The task is to find the biaxial strain in the (0001) plane at which Hf3TiAl2C2 (P-3m1) has a volume per atom of 15.80 Å³. A deviation of 0.03 Å³ is allowed. Each run is a calculation with PET-OMAD-S, done in UPET 0.3.1. The runs can be done at -0.75, 0, +0.75 and +1.5 %. No other settings are possible.

At 0 %, the first calculation gives 15.63 Å³. We have a value that is too low. It is known that stretching a crystal usually gives it more volume. This points to +1.5 % as the next setting. That run gives 15.97 Å³. By a linear estimate, the target is reached at about +0.75 %. We take +0.75 %, the nearest setting. The run gives 15.80 Å³. This meets the target of 15.80 Å³ within the tolerance. The search took three runs.